TiPtSiGe (Pmc2_1): finding the right biaxial strain in the (001) plane for a target density

So for TiPtSiGe (Pmc2_1), we're looking for the biaxial strain in the (001) plane where the density comes out at 8.54 g/cm³, within 0.02 g/cm³. The runs are PBE, done in SIESTA 5.4.2. The choices are 0, +1.5, +3 and +4.5 %. Those are the only settings we can run.

Let's begin at +3 %. We get 8.49 g/cm³.

The last value was too low. We know stretching a crystal usually lowers its density. That tells us the side to search. +1.5 % is next, and it gives 8.60 g/cm³.

Between +1.5 % and +3 % there is nothing else to try. The target 8.54 g/cm³ lies between them, yet both results miss the tolerance. We report +3 %, with 8.49 g/cm³, as the closest. A straight line between the two suggests +2.3 %.